## Volume per atom of NiPdPt2Ge4 (Pm) as a function of pressure

The target is a volume per atom of 15.695 Å³ for NiPdPt2Ge4 (Pm), with a tolerance of 0.030 Å³. The setting varied is pressure, and each point is calculated with PBE in GPAW 26.7.0. Only 0, 1.5, 3, 4.5 and 6 GPa can be used as settings for the runs.

We start at 1.5 GPa and obtain 15.854 Å³.
Because pressure lowers the volume per atom, a value that is too high points to 3 GPa as the next setting. That run gives 15.692 Å³.
That matches the target of 15.695 Å³ within the tolerance, and the search stops here.
Exactly 15.695 Å³ would lie at about 2.97 GPa, interpolated between the runs.